The task was to find which of 14 crystals that contain tin had a transverse speed of sound of 1.380 km/s, within 0.060 km/s. The transverse speed of sound was calculated with PET-MAD-S 1.6 in UPET for one candidate at a time.

Before the search began, the mean atomic mass of each candidate was known. It is given below.

```
candidate      structure  mean atomic mass (u)
Ge2Sn3C               Cm                  85.6
NaCuSnN2           P-4m2                  46.7
AuSn2Bi            P-3m1                 160.8
PtSnSe4             Imma                 104.9
Sn2TeSe           P4/mmm                 111.0
Si5Sn               P3m1                  43.2
Ag3Pd3Sn2            R3m                 110.0
WSn2O5              C2/m                  62.7
Sn3PbF8            Pm-3m                  59.6
HfSnC2                Cm                  80.3
Cu4PdSn            F-43m                  79.9
HfSiGe3SnN8           Pm                  46.8
Zn2Cu2SiSn3P8         C2                  55.6
Ge3SnS4             C2/m                  58.1
```

Earlier results showed a trend for crystals that contain tin: those with a higher mean atomic mass mostly had a lower transverse speed of sound. This guided which candidate was tried. The first candidate was Zn2Cu2SiSn3P8, with a calculated transverse speed of sound of 2.772 km/s. Since the result was above the target, I moved to a higher mean atomic mass and took Sn2TeSe (111.0 u). This gave 1.919 km/s. To bring the value down, a candidate with a higher mean atomic mass was needed. The choice was AuSn2Bi, at 160.8 u, and its result was 1.369 km/s. This crystal was therefore the one sought, found after three runs.